Among 10 crystals of space group I4/mmm that contain fluorine, I searched for a formation energy of -2.9819 eV/atom within 0.0800 eV/atom, running PBEsol in SIESTA 5.4.2 for one candidate at a time. The table lists the candidates and their mean atomic mass, which is known in advance.

```
candidate  mean atomic mass (u)
K2Na3F5                    24.2
Li2AgF3                    29.8
K2SnF4                     39.0
Cd3Br4F2                   77.2
K2PtF4                     49.9
CuF                        41.3
K2MgF4                     25.5
Ag5Br4F                    87.8
K2PbF4                     51.6
NaLi2F3                    15.6
```

Among crystals of space group I4/mmm that contain fluorine, a higher mean atomic mass has mostly gone with a higher formation energy in earlier results, so the search uses that. Starting with CuF, the formation energy comes out as -0.8354 eV/atom. Since the value is too high, a lower mean atomic mass is needed. NaLi2F3, with 15.6 u, gives -2.9517 eV/atom. This crystal meets the target within the tolerance. Total: two runs.